We want to find the biaxial strain in the (001) plane that brings the minimum direct gap of NbVZnCdO7 (P1) to 2.932 eV, with a tolerance of 0.005 eV, using PBE calculations in CP2K. Runs are available only at -3, -2, -1 and 0 %, and no intermediate settings may be used.

At 0 %, the starting point, the result is 2.837 eV.
The first run sat at the very edge of the available settings, and its value came out too low. That leaves only one direction in which to move, so the next run uses -2 %. The result is 2.899 eV.
Drawing a straight line through the last two results, we expect the target near -3.1 %. We therefore run at -3 %, the closest setting available, and obtain 2.935 eV.
This falls within the tolerance, and with it the search ends after three runs in all.

The table below lists all the runs described above, in the order in which they were made.

\begin{tabular}{lr}
\hline
strain (\%) & minimum direct gap (eV) \\
\hline
0 & 2.837 \\
-2 & 2.899 \\
-3 & 2.935 \\
\hline
\end{tabular}